The search looks among 12 crystals of space group P4mm that contain carbon for one with a volume per atom of 9.706 Å³, within 0.400 Å³. Candidates are calculated one by one with MACE-MPA-0 in MACE 0.3.16.

The table lists the known mean atomic mass of every candidate.

| candidate | mean atomic mass (u) |
|---|---|
| LaB5C | 29.3 |
| LaZn2AsC | 71.3 |
| Ta4CBr | 136.0 |
| Hf3TiC2N2 | 79.4 |
| TiCr2WC2 | 60.0 |
| Nb3Mo3C4 | 61.5 |
| LaZn2PC | 62.5 |
| GdB5C | 31.9 |
| ScFeBC | 30.9 |
| ZrNb5CN5 | 53.2 |
| YFeBC | 41.9 |
| NaTi2AsC | 41.1 |

Among crystals of space group P4mm that contain carbon, a higher mean atomic mass has mostly gone with a larger volume per atom in earlier results. The search uses this to pick the next candidate.

1. The first candidate is Ta4CBr, with a volume per atom of 17.004 Å³.
2. Since the value is above the target, Hf3TiC2N2 is chosen for its lower mean atomic mass of 79.4 u. Its result is 11.630 Å³.
3. A linear estimate from the last two results gives a mean atomic mass of about 59.1 u. Of the remaining candidates, TiCr2WC2 (60.0 u) is closest. It yields 10.837 Å³.
4. By a straight line through the two latest results, the target lies near a mean atomic mass of 32.3 u. The nearest remaining candidate is GdB5C, with 31.9 u, which gives 9.528 Å³.

This is the crystal that was looked for, and the search ends.